Which pressure gives InP (wurtzite) the lattice parameter c we want

For InP (wurtzite), I look for the pressure at which the lattice parameter c comes to 6.958 Å, within 0.002 Å, using GFN1-xTB in tblite. Keep in mind that the setup allows 0, 0.5, 1 and 1.5 GPa and nothing else.

The first run, at 0 GPa, gives 6.972 Å.
At this point the result is too high, and pressure usually shortens the lattice parameters. That points to 1 GPa, and the run there gives 6.944 Å.
From the last two runs, a linear estimate gives about 0.50 GPa. The nearest available setting is 0.5 GPa, and there I get 6.958 Å.
This meets the target 6.958 Å within the tolerance, so no further runs are needed.

Here are all of those runs in one table, in the order I made them.

```
pressure (GPa),c (Å)
0,6.972
1,6.944
0.5,6.958
```